We search for the biaxial strain in the (0001) plane that sets the density of Cu2Ir (CdI2 type) to 14.84 g/cm³ within 0.06 g/cm³. Each run uses PBEsol in Quantum ESPRESSO. Calculations are available only at -4.5, -3, -1.5 and 0 %.

Our first run uses 0 % and returns 14.17 g/cm³. The result to date is too low. The next step follows from the fact that stretching a crystal usually lowers its density. Setting -3 % gives 14.71 g/cm³. The last step went the right way but not far enough. We continue to -4.5 %. It gives 15.00 g/cm³. The search ends without a setting inside the tolerance. The target, 14.84 g/cm³, falls between the results of the neighbours -4.5 % and -3 %. Of these, -3 % is closer, at 14.71 g/cm³. A linear estimate places the target at about -3.7 %.